Which of 14 films with (11-20) faces has a surface energy of 1.4 J/m², within 0.1 J/m²? The surface energy is calculated with PBEsol in GPAW 26.7.0, one candidate at a time. The following values of mean nearest-neighbour distance come from earlier calculations on the candidates.

```
candidate          crystal structure    film  mean nearest-neighbour distance (Å)
WP(11-20)                    WC type  11.3 Å                                2.424
Si3GeSnC3(11-20)                P3m1   5.0 Å                                1.909
ScAlIn2As4(11-20)               P3m1   6.3 Å                                2.541
Hg2SeS(11-20)                   P3m1   4.3 Å                                2.477
NaLi5P2(11-20)                  P3m1   8.6 Å                                2.503
AlCoRh(11-20)                   P3m1   6.7 Å                                2.430
VGaC2(11-20)                     R3m   9.8 Å                                1.883
Fe2TeSe(11-20)                 P-6m2   3.9 Å                                2.396
CdO(11-20)                  wurtzite   5.5 Å                                2.115
ZnCd2Te2S(11-20)                P3m1   8.6 Å                                2.539
SrZrPI(11-20)                    R3m   8.1 Å                                2.711
TiSiC2(11-20)                    R3m   6.3 Å                                1.876
LiSn2As2(11-20)                 R-3m   6.0 Å                                2.651
AlBN2(11-20)                    P3m1  10.0 Å                                1.599
```

Earlier data on films with (11-20) faces show that the surface energy is mostly lower where the mean nearest-neighbour distance is larger. This holds for films with (11-20) faces and directs the search. A first calculation for CdO(11-20) yields 0.9 J/m². Too low, so the search moves to a smaller mean nearest-neighbour distance. VGaC2(11-20), with 1.883 Å, gives 2.0 J/m². Linear estimation places the target at a mean nearest-neighbour distance near 2.010 Å. Among the candidates left, Si3GeSnC3(11-20) lies nearest, at 1.909 Å, and its result is 1.2 J/m². The results so far and the rule guiding the search place the wanted crystal at a mean nearest-neighbour distance between 1.883 Å and 1.909 Å. No untried candidate falls in this range. The closest result was that of Si3GeSnC3(11-20), at 1.2 J/m².